The question here is at which strain along [001] under uniaxial stress the volume per atom of TiV2W3N6 (Imm2) reaches 9.548 Å³, within 0.010 Å³. Calculations with MACE-MPA-0 in MACE answer it. Since the calculations can only be done at -3, -1.5, 0, +1.5 and +3 %, the question really comes down to which of these settings gets closest.

Starting at 0 %, the value is 9.483 Å³. The current result is too low, and stretching a crystal usually gives it more volume. Putting those two together, the next setting to try was +3 %. It gave 9.607 Å³. A straight line through the last two runs reaches the target at about +1.6 %. The nearest setting available is +1.5 %, which gives 9.545 Å³. This is close enough to the target of 9.548 Å³, and the search ends after three runs.